At which share of Al replaced by Ga does the volume per atom of InAlSb2 (P-4m2) come to 31.534 Å³, within 0.010 Å³? The question was answered with PBEsol calculations carried out in VASP. Runs are available at 0, 25, 50, 75 and 100 % and at no other settings, which means the setting in question can only be one of these.

A first calculation at 0 % yields 31.827 Å³. With the first run placed at an extreme setting and its result too high, the remaining choices all lay on one side of it. The search therefore continued with 25 %, and the result there was 31.750 Å³. Drawing a straight line through the two most recent points puts the target at roughly 95 %, and the run at 100 %, the nearest available setting, yields 31.539 Å³. This lies within the tolerance, so the search ends here after three runs.